The aim is a crystal with a defect formation energy of 8.514 eV, within 0.300 eV, chosen from 10 gallium vacancies. Candidates are calculated one by one with PET-OMat-S in UPET.

I start from the outward shift of the neighbours of the candidates, which is known from earlier calculations:

```
candidate	crystal structure	defect	mean outward shift of neighbours (Å)
GaCu3	P6_3/mmc	Ga vacancy, cell of 23 atoms	-0.03
GaAlP2	Pmn2_1	Ga vacancy, cell of 31 atoms	-0.09
NaGaSe2	I4/mcm	Ga vacancy, cell of 31 atoms	0.01
AlGa3Sb2As2	Pmm2	Ga vacancy (site 2 of 4), cell of 31 atoms	-0.33
GaAlAs2	R3m	Ga vacancy, cell of 27 atoms	-0.16
Zr4AlGaC2	P-6m2	Ga vacancy, cell of 31 atoms	-0.01
GaS	–	Ga vacancy, sheet, cell of 35 atoms	-0.30
Ga2TeS2	I4_1md	Ga vacancy, cell of 29 atoms	-0.27
GaIn3O6	R3	Ga vacancy, cell of 39 atoms	0.23
Al2GaInO6	R3	Ga vacancy, cell of 39 atoms	0.18
```

Earlier results for gallium vacancies show that those with a larger outward shift of the neighbours mostly have a higher defect formation energy. I use this to guide my choice.

I start with the Ga vacancy in NaGaSe2, whose defect formation energy comes out at 4.130 eV.

Too low, then. I move to the Ga vacancy in GaIn3O6, whose outward shift of the neighbours is larger at 0.23 Å, and get 9.033 eV.

From a linear estimate based on the last two results, the target should lie near an outward shift of the neighbours of 0.21 Å. The closest remaining candidate is the Ga vacancy in Al2GaInO6 (0.18 Å). It gives 8.540 eV.

The result lies within the tolerance of the target, which makes this the crystal I wanted.